This workflow looks for the share of B replaced by Al that brings the Poisson's ratio of BP (zinc blende) to 0.1323, allowing a deviation of 0.0070, and answers the question with PBEsol calculations in GPAW 26.7.0. The available settings are 0, 25, 50, 75 and 100 %, and runs at any other setting are not possible.

The search begins at 100 %, where the calculation gives 0.2769. With the starting setting at the edge of what is available and its result above the target, the search can only proceed in one direction. It moves to 75 %, where the calculation returns 0.2592. Continuing in the same direction, which proved correct but insufficient, the run at 50 % yields 0.2359. The value approached the target but did not reach it, so the next run is made further along, at 25 %, giving 0.2025. The last step moved the value in the right direction but not far enough, so the next run goes further, to 0 %, and gives 0.1368. This meets the target of 0.1323: at 0 % the value is 0.1368, after five runs in total.